Target: a density of 9.206 g/cm³ for ZrHfTiN3 (P3m1), to within 0.007 g/cm³. Variable: strain along [0001] under uniaxial stress. Calculations: PBEsol, Quantum ESPRESSO. Calculations are available only at -2, -1, 0, +1 and +2 %.

At 0 %, the calculation yields 9.173 g/cm³. The result is too low. The next setting, -1 %, was taken on the side indicated by the fact that stretching a crystal usually lowers its density. It gave 9.208 g/cm³. This satisfies the tolerance for the target value 9.206 g/cm³, and the search ends after two runs. An interpolated estimate of the setting for exactly 9.206 g/cm³ is -0.94 %.